Out of 11 crystals that contain zinc, we want the one with a maximum zone-centre phonon frequency without LO shift of 126.16 cm⁻¹, within 4.00 cm⁻¹. Candidates are calculated in turn with PBE, using VASP. Here is the mean atomic mass of every candidate, which we know beforehand.

```
candidate,structure,mean atomic mass (u)
ZrZn3,Cu3Au type,71.84
ZnAg3,Cu3Au type,97.25
Zn3HgSe4,P3m1,89.08
ZnSnSb2,P-4m2,106.90
Zn2Cd2TeSe3,Fmm2,90.01
MgZn2,cubic Laves,51.69
ZnSnAsP,Cc,72.50
MgZn3Se4,Pm-3m,67.04
MgZnSe2,R-3m,61.91
Mg4ZnSe5,C2/m,55.75
HfZnSb,half-Heusler,121.88
```

Among crystals that contain zinc, a higher mean atomic mass has mostly gone with a lower maximum zone-centre phonon frequency without LO shift in earlier results. That guides which candidate we try.

1. The first candidate is MgZn3Se4, and its maximum zone-centre phonon frequency without LO shift comes out as 224.81 cm⁻¹.
2. That is too high, so the next pick has a higher mean atomic mass: ZnSnSb2, at 106.90 u. It gives 186.73 cm⁻¹.
3. Too high. We move to a higher mean atomic mass and take HfZnSb, with 121.88 u, which gives 124.14 cm⁻¹.

That matches the target 126.16 cm⁻¹ within the tolerance, so this is the crystal we wanted.